We want the biaxial strain in the (010) plane at which InOF (Fddd) has a minimum direct gap of 3.05 eV, to within 0.01 eV. The runs below use GLLB-SC in GPAW. The structures used here were first relaxed with PBE. The tabulated values were then calculated on those fixed structures. Only the settings -0.75, 0, +0.75 and +1.5 % can be used here, so any value in between has to be judged from these runs.

Starting at 0 %, we obtain 3.25 eV.

The value is above the target. With only one point we cannot tell the direction, so we try +0.75 %, which gives 3.15 eV.

From a linear estimate through the last two points, the target should be reached at roughly +1.50 %. Running at the nearest setting, +1.5 %, gives 3.05 eV.

That meets the target within the tolerance, which ends the search after three runs.